# Searching crystals of space group P-6m2 for a given volume per atom

Here's a search through 16 crystals of space group P-6m2 for a volume per atom of 10.3 Å³ (tolerance 1.0 Å³). Each volume per atom is an r2SCAN+rVV10 calculation in VASP 6.6.1, done one candidate at a time.

The table lists the mean atomic mass of each candidate, which was known beforehand:

```
candidate	mean atomic mass (u)
SnTeS	93
Ga2BrN	58
KIn9CoNi	99
WMoSe4	99
VWS4	61
NbW2MoS8	68
VWSe2S2	76
NbNiS4	47
TaSnS4	71
BeAg2SiC2	46
ZrTiN2	42
WMoTe4	132
BePbS2	70
ScPbPBr2	89
NbSnS4	57
ScPbAsBr2	97
```

Looking at earlier results for crystals of space group P-6m2, those with a higher mean atomic mass tend to have a larger volume per atom. I used that to pick candidates. I started with NbSnS4, which gives 21.2 Å³. Since the result is above the target, I picked a crystal with a lower mean atomic mass, ZrTiN2 with 42 u, and got 10.8 Å³. This one meets the target of 10.3 Å³, so the search ends here after two runs.